Finding a crystal with a set band gap among crystals that contain potassium

This search covers 16 crystals that contain potassium. It looks for a band gap of 2.1 eV, within 0.2 eV. Each run is an HSE06 calculation in VASP for a single candidate. Before these calculations, all structures were relaxed with PBEsol.

The candidates and their known mean atomic masses are as follows.

| candidate | mean atomic mass (u) |
|---|---|
| K2TaVO6 (Fm-3m) | 41 |
| KHS (Pmc2_1) | 24 |
| K5AgTe3 (P-62m) | 76 |
| K2TaNbO6 (P4/mmm) | 45 |
| K2ZrF6 (C2/c) | 31 |
| KNaSe (half-Heusler) | 47 |
| K3LiGe4 (Pnma) | 52 |
| K4TiO4 (P-1) | 30 |
| KAlO2 (Fd-3m) | 25 |
| KLaHfTiO6 (Pm) | 50 |
| KLi4NbO5 (P-1) | 22 |
| K2Mg2SbAs (Imma) | 54 |
| K2PtC2 (P-3m1) | 59 |
| Cs2KBiCl6 (Fm-3m) | 73 |
| K3LiCr2O8 (P-3m1) | 25 |
| KSbO3 (Fd-3m) | 42 |

Earlier results for crystals that contain potassium show a trend. Those with a higher mean atomic mass mostly have a smaller band gap. This guides the choice of candidates.

The search starts with K2TaNbO6. The calculated band gap is 3.1 eV. The value lies above the target. So the next candidate should have a higher mean atomic mass. K2Mg2SbAs is chosen, at 54 u. Its result is 2.0 eV. This crystal matches the target of 2.1 eV. The search is complete after two runs.